### Locating a target maximum zone-centre phonon frequency without LO shift among crystals of space group P-42m that contain sulfur

Among 13 crystals of space group P-42m that contain sulfur, one with a maximum zone-centre phonon frequency without LO shift of 228.2 cm⁻¹, within 10.0 cm⁻¹, is sought. The maximum zone-centre phonon frequency without LO shift is calculated for one candidate after another with PBEsol in VASP 6.6.1.

Values of the volume per atom, obtained in earlier calculations, are given for each candidate in the following table.

| candidate | volume per atom (Å³) |
|---|---|
| Cd4Te2SeS | 30.181 |
| Zn4TeSe2S | 22.893 |
| ZnGa2S4 | 20.182 |
| Li2VCuS4 | 22.972 |
| Hg4Te2SeS | 30.814 |
| ZrHf2TiS8 | 19.291 |
| Au8SO3 | 18.545 |
| Ag8SO3 | 18.930 |
| Mg4Te2SeS | 28.513 |
| Li2AuAsS4 | 20.384 |
| Li8SO3 | 13.992 |
| ZrHf3S8 | 19.720 |
| Zn4Te2SeS | 24.234 |

It is known from earlier results for crystals of space group P-42m that contain sulfur that the maximum zone-centre phonon frequency without LO shift is mostly lower when the volume per atom is larger. The search is directed accordingly.

1. A maximum zone-centre phonon frequency without LO shift of 561.8 cm⁻¹ is obtained for the first candidate, Ag8SO3.
2. The result exceeds the target, and a candidate with a larger volume per atom is therefore chosen, namely Mg4Te2SeS (28.513 Å³). It yields 306.8 cm⁻¹.
3. As the value is too high, Hg4Te2SeS is calculated next, its volume per atom being larger at 30.814 Å³. The result is 227.0 cm⁻¹.

The target is met by this crystal, so no further candidates are examined.